Which of 9 crystals of three elements has a minimum direct gap of 2.39 eV? A deviation of up to 0.06 eV is accepted. The minimum direct gap is computed with r2SCAN in the unnamed plane-wave code, for one crystal after another. Structure relaxation was done in a separate step with rVV10. For all candidates, the mean atomic mass is known in advance. It is listed in the following table.

```
candidate,structure,mean atomic mass (u)
GeSn3O4,P4mm,61.59
GeSnS2,Pmc2_1,63.86
MgSn3O4,P4mm,55.55
ZrSeS,Cm,67.42
Cd2SeS,Amm2,83.96
AlB2P3,Amm2,23.59
WMoO6,P2_1/m,46.97
Ga2Ge2O5,P-3m1,40.52
W2Te3Se,P3m1,138.24
```

In earlier results for crystals of three elements, the mean atomic mass and the minimum direct gap mostly move in opposite directions. Candidates with a higher mean atomic mass are therefore expected to have a smaller minimum direct gap. This guides the choice.

The search begins with WMoO6, which gives a minimum direct gap of 2.54 eV. Since the value is too high, the next crystal needs a higher mean atomic mass. GeSn3O4 has a mean atomic mass of 61.59 u. Its calculated value is 1.94 eV. The linear estimate through the last two points is a mean atomic mass of about 50.62 u. No remaining candidate matches it exactly. MgSn3O4 is nearest, at 55.55 u, and gives 2.14 eV. The search ends without a match. The results so far and the search rule place the wanted mean atomic mass between 46.97 u and 55.55 u. None of the untried candidates has a value in that range. The closest result was for WMoO6, with 2.54 eV.